## On the biaxial strain in the (001) plane at which ZrTiNb4N6 (C2) attains a set volume per atom

At which biaxial strain in the (001) plane does the volume per atom of ZrTiNb4N6 (C2) come to 10.707 Å³, within 0.010 Å³? Calculations with r2SCAN, run in VASP 6.6.1, are used to answer this. Runs are restricted to the settings -0.8, 0, +0.8 and +1.6 %.

A first run at +1.6 % gives 10.953 Å³. The value so far is too high. Since stretching a crystal usually gives it more volume, 0 % was run next. It gave 10.787 Å³.

A straight line through the last two runs reaches the target at about -0.77 %. The nearest available setting, -0.8 %, gives 10.701 Å³. The target is reached within the tolerance, and the search is stopped.

The runs are collected in the following table, in the order in which they were carried out.

| strain (%) | volume per atom (Å³) |
|---|---|
| 1.6 | 10.953 |
| 0 | 10.787 |
| -0.8 | 10.701 |